This entry looks for the share of Zn replaced by Cd at which Mg4Zn3O7 (C2/m) has a lattice parameter c of 7.0317 Å, within 0.0200 Å. The runs use r2SCAN in the unnamed code. No setting other than 0, 33.3, 66.7 and 100 % is open for a run.

At 0 %, the first result is 6.6869 Å. The first run sat at the edge of the available settings. It came out too low. Settings on only one side are left to try. The run with 66.7 % gives 6.8723 Å. Still short of the target, though the last step helped. The search goes on to 100 %. There the value is 7.0225 Å. This is within the tolerance of the target. The search ends.